## Biaxial strain in the (001) plane needed for a target in-plane stress of HBr (Cmc2_1)

Aim: find the biaxial strain in the (001) plane at which the in-plane stress of HBr (Cmc2_1) reaches -0.17 GPa, within 0.03 GPa. Calculations with r2SCAN+D3(BJ) in VASP answer this. Runs are possible only at -2.4, -1.2, +1.2 and +2.4 %.

The first run, at -2.4 %, gives -0.32 GPa. The value so far is too low. Since more stretching needs more tensile stress, the next setting is +1.2 %. It gives 0.12 GPa.

Drawing a straight line through the last two results points to about -1.2 %. The next run is at -1.2 %, the nearest possible. It gives -0.15 GPa. The result is close enough to the target. No further run is needed.